This section seeks the share of S replaced by O that brings the density of BeS (zinc blende) to 2.8 g/cm³, within 0.1 g/cm³. The calculations are done with AM05 in VASP. Within this work, runs are possible at 0, 25, 75 and 100 % and at no other settings.

At 25 %, the first run yields 2.5 g/cm³.

One run does not reveal in which direction a higher value lies, so a second run is made at 100 %. The result is 3.0 g/cm³.

From a straight line through the last two points, about 70 % should reach the target. Running at the nearest setting, 75 %, gives 2.8 g/cm³.

Here the tolerance is met, and the search stops after three runs in total.